Among 15 crystals that contain calcium, find one with a formation energy of -3.6399 eV/atom to within 0.1000 eV/atom. Each candidate needs its own HSE06 calculation in the unnamed plane-wave code.

The table shows the mean nearest-neighbour distance for every candidate, taken from earlier calculations.

| candidate | structure | mean nearest-neighbour distance (Å) |
|---|---|---|
| CaSnF6 | Fm-3m | 2.003 |
| CaCu2S2 | P-3m1 | 2.484 |
| SrCa5Li3Pt3 | Cm | 2.781 |
| Ca2PtO4 | Pbam | 2.108 |
| CaCuAuSn2 | P2/m | 2.761 |
| CaHf2PbO6 | Imm2 | 2.153 |
| CaTiF6 | Fm-3m | 1.914 |
| Ba2SrCaNb2O9 | P-3m1 | 2.143 |
| CaZn5Te6 | P-31m | 2.894 |
| Ca2AlAgTe4 | I-42m | 2.769 |
| Ca2SnO4 | Pbam | 2.149 |
| CaO2 | C2/c | 1.775 |
| CaInAgSe3 | Cm | 2.635 |
| Ba7CaPb16 | Pm | 3.269 |
| CaCu2Te2 | P-3m1 | 2.764 |

We use a rule from earlier results for crystals that contain calcium. A larger mean nearest-neighbour distance usually comes with a higher formation energy. This guides the choice. Start with CaHf2PbO6. The calculated formation energy is -2.9929 eV/atom. A smaller mean nearest-neighbour distance should bring the value down. So we try CaTiF6, at 1.914 Å. The result is -3.8349 eV/atom. Drawing a straight line through the last two results suggests a mean nearest-neighbour distance of about 1.969 Å. Next is CaSnF6, which comes nearest with 2.003 Å. It returns -3.2096 eV/atom. Consider where the search has led. The rule we followed, together with the results, puts the mean nearest-neighbour distance of the wanted crystal between 1.914 Å and 2.003 Å. We have no untried candidate in that range, so the search stops. Of all the results, that of CaTiF6 came nearest, at -3.8349 eV/atom.